# Screening crystals that contain indium for a target band gap

The workflow calculates the band gap of 12 crystals that contain indium, one at a time. It stops when a result lies within 0.20 eV of 2.53 eV. The calculations use HSE03 in VASP 6.6.1. The crystal structures were relaxed beforehand with PBE. The table below gives the known mean atomic mass of each candidate.

```
candidate	structure	mean atomic mass (u)
InN	wurtzite	64
YGa2InO6	R3	44
In2SbP	P3m1	96
AlGaInAs3	P3m1	73
In2SeS2	C2	75
ScAl2InO6	R3	31
AlIn2N3	I-4m2	50
ScInO3	R3c	42
AlIn2Sb2As	P3m1	96
In2SbAs	P3m1	107
ScInN2	Pmmn	47
ScGa2InO6	P-3m1	40
```

Earlier results cover crystals that contain indium. They show that a higher mean atomic mass mostly comes with a smaller band gap. The workflow uses this to pick candidates. The search begins with YGa2InO6, which gives a band gap of 3.51 eV. The value exceeds the target. A crystal with a higher mean atomic mass is chosen next: InN, at 64 u. It gives 0.39 eV. A straight line through the last two results puts the target at a mean atomic mass of about 50 u. Among the remaining candidates, AlIn2N3 comes nearest, at 50 u. It gives 1.22 eV. The value falls short of the target. A crystal with a lower mean atomic mass is chosen next: ScInN2, at 47 u. It gives 2.50 eV. The target of 2.53 eV is met by this crystal. The search stops after four runs.